# A screen of crystals that contain magnesium by formation energy

The goal was to find, among 14 crystals that contain magnesium, a crystal with a formation energy of -3.3627 eV/atom, give or take 0.1000 eV/atom. Candidates were calculated one by one with r2SCAN in the unnamed plane-wave code.

Below are the candidates together with their volume per atom, as found in earlier calculations.

```
candidate             volume per atom (Å³)
SrMg2InGe (I4mm)                      25.5
Mg2CdSeS2 (Cmc2_1)                    24.6
Mg2TlCd (F-43m)                       23.5
MgHfO3 (R-3)                          11.5
Mg2Ge (antifluorite)                  21.5
MgCdSi2As2P2 (C2)                     22.3
NaMgAlO3 (C2/c)                       11.3
Mg2AlCuTe4 (I-42m)                    30.5
MgHgO2 (P3m1)                         14.4
CaMg2ZnCd2S6 (Cm)                     24.3
Mg2VO3 (C2/m)                          9.5
Mg2ZnC3N6 (C2/m)                      10.8
MgZnSiGeO6 (R3)                        9.3
MgAlGaO4 (Imma)                        9.9
```

The choice of candidates drew on a pattern seen earlier in crystals that contain magnesium: where the volume per atom was larger, the formation energy was mostly higher as well.

Mg2AlCuTe4 was calculated first. Its formation energy came to -0.7187 eV/atom.

The value was too high, pointing to a smaller volume per atom. The next candidate, MgHfO3 with 11.5 Å³, gave -3.4143 eV/atom.

This crystal met the target, and the search ended there.